**Bismuth-doped crystals that contain germanium screened for a target substitution energy**

Which of 12 bismuth-doped crystals that contain germanium has a substitution energy of 1.643 eV, within 0.090 eV? The substitution energy is calculated for one candidate at a time, with r2SCAN in VASP.

For each candidate, the distance to the site's neighbours has already been calculated. These values are collected in the following table.

| candidate | crystal structure | defect | mean distance to neighbours (Å) |
|---|---|---|---|
| Si7Ge3Sn2 | P3m1 | Bi-doped, cell of 36 atoms | 2.6580 |
| SiGe2 | I-4m2 | Bi-doped, cell of 30 atoms | 2.7047 |
| GeSnO4 | P-42_1m | Bi-doped, cell of 24 atoms | 2.1667 |
| SiGe | I2_12_12_1 | Bi-doped, cell of 32 atoms | 2.6671 |
| Si7Ge | Pm | Bi-doped, cell of 32 atoms | 2.6524 |
| GeSnSb4Te8 | – | Bi-doped, sheet, cell of 28 atoms | 3.1066 |
| Zn4GeSnO8 | F-43m | Bi-doped, cell of 28 atoms | 2.3222 |
| YAl2Ge2 | P-3m1 | Bi-doped, cell of 30 atoms | 2.7847 |
| PdIrGe | P4/nmm | Bi-doped, cell of 24 atoms | 2.6747 |
| Si4Ge5Sn | Cm | Bi-doped, cell of 30 atoms | 2.7361 |
| ThRu2Ge2 | I4/mmm | Bi-doped, cell of 25 atoms | 2.6757 |
| Ge2TeSe | R3m | Bi-doped, cell of 28 atoms | 2.9948 |

The choice is guided by earlier results for bismuth-doped crystals that contain germanium, which show that those with a larger distance to the site's neighbours mostly have a lower substitution energy.

For Bi-doped Si7Ge, taken first, the result is 1.772 eV. The value is above the target, which points to a larger distance to the site's neighbours. Accordingly, Bi-doped SiGe2 (distance to the site's neighbours 2.7047 Å) is calculated and gives 1.581 eV. With this value the target of 1.643 eV is met within the tolerance, and this crystal is taken as the one sought.